# Finding the share of Te replaced by S that gives ZnHgTeSe (P3m1) a target volume per atom

I searched for the share of Te replaced by S at which the volume per atom of ZnHgTeSe (P3m1) comes to 25.040 Å³, with a tolerance of 0.200 Å³, running PBE in the unnamed code. My runs are limited to 0, 33.3, 66.7 and 100 %, with nothing in between.

My first run was at 66.7 %, which gives 26.585 Å³. That is too high, and one run doesn't tell me which way to go, so I made a second run at 33.3 %. It gives 28.239 Å³.

From a linear estimate on the last two runs, the target should be at about 98 %. I went with 100 %, the nearest option, and it gives 25.081 Å³. That is within the tolerance, so I stopped there.